Which pressure gives Ca3Zn4As4 (Immm) a lattice parameter c of 13.386 Å within 0.020 Å? Calculations with PBEsol in VASP answer this. The accessible settings are limited to 0, 2.5, 5 and 10 GPa.

Starting from 5 GPa gives 13.093 Å. The search moves to 2.5 GPa, because the value is too low and pressure usually shortens the lattice parameters. The result there is 13.222 Å.

A straight line through the last two runs reaches the target at about −0.7 GPa. The nearest available setting is 0 GPa, which gives 13.372 Å. The tolerance is met, and the search concludes.